### Determination of the pressure at which SrS (rock salt) attains a target lattice thermal conductivity at 300 K

It was to be determined at which pressure the lattice thermal conductivity at 300 K of SrS (rock salt) comes to 26.95 W/(m K) within 0.80 W/(m K). Calculations were performed with UPET 0.3.1 at the PET-OMat-S level. Calculations can be performed only at the following settings: 0, 2, 4, 6 and 8 GPa.

Initially, 0 GPa was used, and 10.88 W/(m K) was obtained.
A value below the target was obtained in the first run, which used a setting at one end of the range. The search is therefore continued on the one remaining side, with 2 GPa. The result is 13.84 W/(m K).
The direction of the last step was correct, but a larger change was required. At 6 GPa, 21.80 W/(m K) was obtained.
According to a straight line through the last two runs, the target lies at about 8.6 GPa. The closest setting available, 8 GPa, gave 26.50 W/(m K).
The target of 26.95 W/(m K) is thus met within the tolerance, and the search is ended after four runs.